This section searches 16 films with (001) faces that contain oxygen for a crystal with an electron affinity of 1.902 eV, allowing a deviation of 0.100 eV. Calculations with PBE in the unnamed plane-wave code are carried out for one candidate after another.

The table below lists the mean nearest-neighbour distance of each candidate, taken from earlier calculations.

```
candidate     crystal structure    film  mean nearest-neighbour distance (Å)
GeSnO4(001)              P2_1/c  10.3 Å                                 1.88
PbSeO3(001)              P2_1/m  19.2 Å                                 1.88
HfO2(001)                P2_1/c  10.6 Å                                 2.00
SrMoO4(001)              I4_1/a  12.2 Å                                 1.92
In2WO6(001)            P4_2/mnm  14.5 Å                                 1.98
HfTiO4(001)                P2/c  10.2 Å                                 1.90
MgGeO3(001)                C2/m  11.5 Å                                 1.81
MgO(001)              rock salt   4.3 Å                                 2.13
FeSiO3(001)                C2/c   9.9 Å                                 1.70
TaInO4(001)                P2/c   7.8 Å                                 1.95
MnMoO4(001)                P2/c   9.9 Å                                 1.84
Zr3HfO8(001)               Immm   6.9 Å                                 2.01
AgReO4(001)              I4_1/a  11.6 Å                                 1.88
MoPbO4(001)              I4_1/a  12.3 Å                                 1.91
SiGeO4(001)                P2_1   7.1 Å                                 1.63
Fe2TeO6(001)           P4_2/mnm   9.0 Å                                 1.89
```

For films with (001) faces that contain oxygen, earlier results show a general trend: where the mean nearest-neighbour distance is larger, the electron affinity is mostly smaller. This trend guides the choice.

The first calculation is made for HfTiO4(001) and yields 3.946 eV.

The result lies above the target, so the search turns to MgO(001), whose mean nearest-neighbour distance of 2.13 Å is larger. Its calculated value is 1.970 eV.

That result is within the tolerance, so this is the crystal that was sought.